Task: search 11 films with (11-20) faces for a surface energy of 0.53 J/m² within 0.06 J/m², running PET-MAD-S 1.6 in UPET for one candidate at a time. Below, mean nearest-neighbour distance for each candidate, taken from earlier calculations.

<table>
<tr><th>candidate</th><th>crystal structure</th><th>film</th><th>mean nearest-neighbour distance (Å)</th></tr>
<tr><td>ScCu2IN2(11-20)</td><td>P-6m2</td><td>8.1 Å</td><td>2.0987</td></tr>
<tr><td>GaInSbP(11-20)</td><td>R3m</td><td>8.6 Å</td><td>2.5042</td></tr>
<tr><td>GeSn2C(11-20)</td><td>P3m1</td><td>7.9 Å</td><td>2.2696</td></tr>
<tr><td>Na3YCl6(11-20)</td><td>R-3</td><td>14.1 Å</td><td>2.6404</td></tr>
<tr><td>NaSnP(11-20)</td><td>P6_3mc</td><td>7.7 Å</td><td>2.6373</td></tr>
<tr><td>WN(11-20)</td><td>WC type</td><td>8.6 Å</td><td>2.1195</td></tr>
<tr><td>HgCdTe2(11-20)</td><td>P3m1</td><td>6.9 Å</td><td>2.7858</td></tr>
<tr><td>MgPbSeS(11-20)</td><td>R3m</td><td>4.0 Å</td><td>2.5348</td></tr>
<tr><td>TaW2MoN4(11-20)</td><td>P3m1</td><td>5.7 Å</td><td>2.0694</td></tr>
<tr><td>NbGaC2(11-20)</td><td>P-3m1</td><td>5.3 Å</td><td>2.0021</td></tr>
<tr><td>NbMoN2(11-20)</td><td>P-6m2</td><td>7.3 Å</td><td>2.0907</td></tr>
</table>

Earlier results for films with (11-20) faces show mean nearest-neighbour distance and surface energy mostly moving in opposite directions: a larger mean nearest-neighbour distance, a lower surface energy. The next candidate is chosen accordingly.

The search begins with GaInSbP(11-20), giving 0.35 J/m². Since the value is too low, WN(11-20) follows, its mean nearest-neighbour distance being smaller at 2.1195 Å. It yields 1.88 J/m². To bring the value down, we choose a larger mean nearest-neighbour distance. GeSn2C(11-20) has 2.2696 Å and gives 0.53 J/m². This is the crystal sought, found after three runs.